### Worked exercise: screening crystals of four elements for a given mean nearest-neighbour distance

We searched among 11 crystals of four elements for one with a mean nearest-neighbour distance of 2.125 Å, within 0.040 Å, calculating the mean nearest-neighbour distance of one candidate at a time with r2SCAN in VASP 6.6.1. For every candidate, the mean atomic mass had been known beforehand. The table below gave it.

| candidate | mean atomic mass (u) |
|---|---|
| LaYH2O4 (P-1) | 36.73 |
| FeCoNi6B4 (Amm2) | 42.51 |
| ZnGa2SnN4 (Pm) | 47.45 |
| Sc2GaInN4 (C2/m) | 41.31 |
| FeCo3Ni4B4 (Amm2) | 42.55 |
| KYTi2O6 (P4/mmm) | 31.97 |
| AlGaB4N6 (Pm) | 18.67 |
| Zn2SiSnSb4 (I-4) | 95.57 |
| CdHgTeS (P3m1) | 118.16 |
| BaHfSn2O7 (Imma) | 60.48 |
| HgSn2Pb2Te5 (P4mm) | 149.04 |

Earlier data on crystals of four elements showed a higher mean atomic mass mostly paired with a larger mean nearest-neighbour distance. The next candidate was chosen with this in mind. The search started with CdHgTeS. Its mean nearest-neighbour distance was 2.651 Å. The last value exceeded the target, so BaHfSn2O7, with its lower mean atomic mass of 60.48 u, was calculated next, giving 2.102 Å. The result was within the tolerance of the target, which identified this crystal as the one sought.